We look for an ionisation energy of 4.565 eV, within 0.040 eV, among 8 films that contain arsenic. One crystal is calculated at a time. The method is RPBE, and the program is GPAW. The crystal structures were relaxed with PBEsol before these calculations.

The table below lists the band gap of each candidate. These values come from earlier calculations.

```
candidate            crystal structure                    film  band gap (eV)
Al2SbAs(110)                         –  9 Å, As at the surface          0.868
Mg2AsCl(11-20)                     R3m                   6.5 Å          0.712
Al5As2P3(100)                     Imm2                   7.9 Å          1.347
Al3BiAs2(100)                    I-4m2                   4.2 Å          1.107
Al2Ga4SbAsP4(11-20)                  –  8 Å, As at the surface          1.041
B2SbAs(11-20)                      R3m                   3.5 Å          1.129
AlGa2AsP2(11-20)                  P3m1                   9.8 Å          0.930
AlAs(11-20)                   wurtzite                   4.0 Å          2.069
```

Earlier results for films that contain arsenic show a trend. Those with a larger band gap mostly have a higher ionisation energy. This trend guides the choice of candidates.

First, AlGa2AsP2(11-20) is calculated. It gives 5.151 eV.

The result is above the target. The next candidate should have a smaller band gap. That is Mg2AsCl(11-20), at 0.712 eV, which gives 4.550 eV.

The search is complete after two runs. This crystal meets the target.